For MgSiO3 (R-3), the biaxial strain in the (11-20) plane is varied until the volume per atom equals 8.928 Å³ within 0.040 Å³. Each run uses r2SCAN in VASP. For this search, runs are limited to -3, -1.5, 0, +1.5 and +3 %.

A first calculation at 0 % gives 8.743 Å³.
+3 % is chosen next because the value so far is too low and stretching a crystal usually gives it more volume. It gives 9.135 Å³.
By a linear estimate through the last two points, the target lies at about +1.4 %. The next run uses +1.5 % and yields 8.938 Å³.
The result matches 8.928 Å³ within the tolerance. The search ends here.